We want to find the biaxial strain in the (0001) plane at which TiSiC2 (P3m1) has a density of 3.446 g/cm³, give or take 0.008 g/cm³. To get there we run RPBE calculations in GPAW 26.7.0. The settings we can run are -2.4, -1.2, 0, +1.2 and +2.4 %, and those are the only ones available to us.

Starting at -1.2 %, we get 3.487 g/cm³. The result is too high. It helps to recall that stretching a crystal usually lowers its density. Following that, we try +1.2 %, which gives 3.409 g/cm³.

If we draw a straight line through the last two points, it hits the target near +0.1 %. So we run at 0 %, the closest available setting, and get 3.445 g/cm³. That is within the tolerance of the target, so the search ends here.